## Finding a crystal of chosen formation energy among crystals of space group Amm2

Among 12 crystals of space group Amm2, the task is to find a crystal whose formation energy is −0.8378 eV/atom to within 0.1000 eV/atom. The formation energy is calculated with MACE-MPA-0, in MACE 0.3.16, candidate by candidate.

The mean nearest-neighbour distance of each candidate, from earlier calculations, is listed below.

```
candidate      mean nearest-neighbour distance (Å)
NaYZr2O6                                     2.101
PdPt5SiGe2                                   2.503
Ba3SrTi2O8                                   2.198
ScBi3S2O4                                    2.367
MgZnCd2S2O2                                  2.152
Al3InAsP3                                    2.424
NaLaPb2O6                                    2.205
In4AsP3                                      2.597
PdPt3Si4                                     2.425
Zr3Ru2MoSi3                                  2.586
Ni2Pd2PtRuSi3                                2.370
KScTi2O6                                     1.974
```

For crystals of space group Amm2, earlier data link a larger mean nearest-neighbour distance to a higher formation energy in most cases, and this steers the selection.

First comes KScTi2O6. Its formation energy is −3.0290 eV/atom.

As the value is below the target, ScBi3S2O4 is chosen next for its larger mean nearest-neighbour distance of 2.367 Å. It yields −1.5261 eV/atom.

Drawing a straight line through the last two points gives a mean nearest-neighbour distance of roughly 2.547 Å. Nearest among the rest is Zr3Ru2MoSi3 (2.586 Å), yielding −0.8738 eV/atom.

This crystal is the one sought, and the search ends.